At which strain along [010] under uniaxial stress does the mean nearest-neighbour distance of ZrHf2TaO8 (Amm2) reach 2.051 Å, within 0.001 Å? This section answers the question with PBEsol calculations in the unnamed code. Calculations are available only at -4.5, -3, -1.5 and 0 %.

A first calculation at 0 % yields 2.055 Å. So far the value is too high. It is known that stretching a crystal usually moves its atoms apart. The next run accordingly used -3 % and obtained 2.047 Å.

From a linear estimate through the last two points, the target lies at about -1.5 %. The next run therefore uses -1.5 % and gives 2.051 Å. The value falls within the tolerance, which ends the search after three runs.